### Finding the biaxial strain in the (0001) plane at which Na8InHg3Pb4 (P-6m2) reaches a given density

Using PET-MAD-S 1.6 in UPET, we search for the biaxial strain in the (0001) plane at which the density of Na8InHg3Pb4 (P-6m2) lies within 0.02 g/cm³ of 6.29 g/cm³. Only the settings -1.5, 0, +1.5 and +3 % are open to calculation, so the search proceeds over this list alone.

We begin at 0 % and obtain 6.15 g/cm³. So far the value is too low. Since stretching a crystal usually lowers its density, the next setting should lie on the side that corrects this, and we therefore try -1.5 %, which gives 6.30 g/cm³. That settles it: -1.5 % gives 6.30 g/cm³, which meets the target of 6.29 g/cm³ after two runs.